Which biaxial strain in the (100) plane gives ZnCdSi2As4 (I-4) the wanted mean nearest-neighbour distance

Runs with PBEsol in the unnamed code determine at which biaxial strain in the (100) plane the mean nearest-neighbour distance of ZnCdSi2As4 (I-4) equals 2.3966 Å, within 0.0010 Å. The available runs cover -1, 0, +1 and +2 % and no other settings.

The search begins at 0 %, with a result of 2.4049 Å. The current result is too high, and stretching a crystal usually moves its atoms apart. The next run therefore uses −1 % and yields 2.3963 Å.

That is within the tolerance, which ends the search after two runs. Interpolated between the runs, exactly 2.3966 Å lies at roughly −0.97 %.